# Which of the crystals of space group C2/m that contain oxygen has the density we want

We have 9 crystals of space group C2/m that contain oxygen and want the one whose density is 7.959 g/cm³, within 0.100 g/cm³. Each candidate gets its own PET-OMat-S+D3(BJ) calculation in UPET 0.3.1, one after another. Each candidate's mean atomic mass is already available, as listed here:

```
candidate   mean atomic mass (u)
In2Si2O7                    36.2
CuCrO2                      36.9
ZrHfO4                      55.6
Li2AlCoO4                   20.5
Zr2HfSiO8                   43.1
Ca2Ti2MnO8                  27.6
KNbO3                       36.0
In2CuAuO4                   69.3
Mg5ZnO6                     23.6
```

We lean on earlier results for crystals of space group C2/m that contain oxygen here, which show that those with a higher mean atomic mass mostly also have a higher density.

Our first pick is CuCrO2. It comes out at 5.468 g/cm³. The value is too low. The next choice is therefore In2CuAuO4, which has a higher mean atomic mass of 69.3 u, and its result is 7.968 g/cm³. That settles it: this crystal is the one we were looking for.